Which pressure gives LiInH2F2 (R3m) a density of 4.465 g/cm³, within 0.030 g/cm³? Runs with PBEsol in VASP settle it. No setting other than 0, 2, 4, 6 and 8 GPa can be run.

The first run, at 8 GPa, gives 4.638 g/cm³. The current result is too high. Because pressure raises the density, the step goes to 4 GPa. It gives 4.384 g/cm³. From a straight line through the last two points, the target lies at about 5.3 GPa. At 6 GPa, the nearest available setting, the run gives 4.514 g/cm³. Between the neighbouring settings 4 GPa and 6 GPa the result passes 4.465 g/cm³, yet both miss the tolerance. The nearer is 6 GPa at 4.514 g/cm³, and interpolating between them gives roughly 5.2 GPa.